Biaxial strain in the (0001) plane as a handle on the strain normal to the plane of TaNbW2Se4S4 (P-6m2)

Which biaxial strain in the (0001) plane gives TaNbW2Se4S4 (P-6m2) a strain normal to the plane of -0.353 %, within 0.040 %? Calculations with PBE+D3(BJ) in the unnamed plane-wave code will tell us. The runs available to us cover -1.6, -0.8, +0.8 and +1.6 %, and nothing in between.

At -1.6 %, the first calculation comes out at 0.349 %. With the value too high, and given that a crystal that is stretched in a plane usually gets thinner across it, the next setting to try is -0.8 %. It gives 0.157 %. From a linear estimate based on the last two runs, the target should be near +1.33 %, so the next run is at +1.6 %, the nearest available, giving -0.370 %. That is within the tolerance, so we stop.